Here we look for the pressure at which the minimum optical phonon frequency of SrCaO2 (R-3m) equals 146.17 cm⁻¹, within 0.80 cm⁻¹, based on PBE calculations in the unnamed code. Runs are available only at the following settings: 0, 2, 4 and 6 GPa.

The first calculation is done at 2 GPa and comes out at 135.35 cm⁻¹. That is too low. One run does not show which way to go, so a second run follows at 6 GPa. It gives 146.09 cm⁻¹. That is within the tolerance of the target, so the search ends after two runs in total.